Locating the share of P replaced by N at which Ga4AsP3 (Pmm2) reached the desired lattice parameter b

The question was at which share of P replaced by N the lattice parameter b of Ga4AsP3 (Pmm2) would reach 7.85 Å, within 0.05 Å. Calculations with MACE-MPA-0 in MACE were used to answer it. Calculations could be performed at 0, 33.3, 66.7 and 100 %, and at these settings alone.

The value obtained in the first run, at 100 %, was 6.92 Å. The opening run sat at the limit of the available settings and fell short of the target. With every remaining setting lying on one side, 66.7 % followed and gave 7.06 Å. The last step had gone the right way but not far enough, so the next run went further, to 33.3 %, and gave 7.55 Å. By a linear estimate through the last two points, the target lay at about 13 %. At 0 %, the nearest setting that could be used, the result was 7.87 Å. The result was therefore close enough to the target of 7.85 Å, and no further runs were made.